# A wanted minimum direct gap for Li3N (P6/mmm), reached by changing the strain along [0001] under uniaxial stress

Search over strain along [0001] under uniaxial stress for Li3N (P6/mmm). Target minimum direct gap: 1.65 eV within 0.01 eV. Each run is an r2SCAN calculation in GPAW 26.7.0. The choice is limited to -1, -0.5, 0, +0.5 and +1 %. Runs at other settings are not possible.

At 0 %, the first calculation gives 1.61 eV. The value lies below the target. A second run at -1 % should show the direction. It gives 1.68 eV.

The last two points on a straight line give about -0.57 % for the target. The run goes to -0.5 %, the nearest option, and gives 1.65 eV. This is close enough. The search is complete after three runs.